This section describes a search among 8 crystals with the fcc structure for a product of resistivity and mean free path of 6.7 ×10⁻¹⁶ Ω m² (tolerance 0.1 ×10⁻¹⁶ Ω m²). Candidates were calculated sequentially with optB86b-vdW in VASP.

The Fermi velocity of each candidate, as known from earlier calculations, is listed in the table below.

```
candidate,mean Fermi velocity (×10⁵ m/s)
Zr,5.0
Cu,11.1
Ir,7.8
Pb,13.9
Ti,3.5
Ag,14.1
Hf,4.7
Li,8.0
```

For crystals with the fcc structure, earlier calculations indicate that the product of resistivity and mean free path is mostly larger where the Fermi velocity is higher. This relation informed the order in which candidates were examined.

1. We began with Zr, obtaining a product of resistivity and mean free path of 5.7 ×10⁻¹⁶ Ω m².
2. The result is under the target, so we moved to Ir, a crystal with a higher Fermi velocity (7.8 ×10⁵ m/s). Its value is 3.7 ×10⁻¹⁶ Ω m².
3. For Ir, the value departs from the target instead of approaching it. The Fermi velocity alone therefore does not account for the trend. As the result falls short of the target, we turned to Ag, whose Fermi velocity is higher (14.1 ×10⁵ m/s). The calculated value is 8.4 ×10⁻¹⁶ Ω m².
4. A linear estimate from the two most recent results places the target near a Fermi velocity of 11.8 ×10⁵ m/s. The nearest remaining candidate is Cu, with 11.1 ×10⁵ m/s, which yields 6.7 ×10⁻¹⁶ Ω m².

This is the crystal sought, identified after four runs.